The task was to determine at which pressure AgW (Cmmm) has a mean nearest-neighbour distance of 2.6441 Å to within 0.0010 Å. I answered it with PBEsol runs in VASP 6.6.1. The available settings are limited to 0, 2.5, 5 and 7.5 GPa, and I have no runs at any other value.

Starting point: 7.5 GPa, result 2.6340 Å.

The last value was too low. Because pressure usually brings the atoms closer together, I chose 2.5 GPa for the next run, and it gave 2.6543 Å.

The linear estimate from the two latest runs is 5.0 GPa. Taking the nearest setting, 5 GPa, I obtained 2.6437 Å.

The result lies within the tolerance of the target, so no further runs are needed.